## Birefringence of Na2MoO4 (spinel) as a function of strain along [001] under uniaxial stress

The aim of this series of runs is to find the strain along [001] under uniaxial stress at which the birefringence of Na2MoO4 (spinel) reaches -0.0026, within 0.0005. Each run is a PBEsol calculation in the unnamed plane-wave code. Calculations in this data set can be run only at -1, -0.5, 0, +0.5 and +1 %, and no intermediate settings are available.

The initial run is made at 0 % and gives 0.0000. This is too high, and a single run does not show which way to move, so a second run is made at -1 %, which gives -0.0055.

A linear estimate from the last two runs places the target near -0.47 %, so the next run is made at the nearest available setting, -0.5 %. It yields -0.0026. The result falls within the tolerance around the target -0.0026, which ended the search after three runs.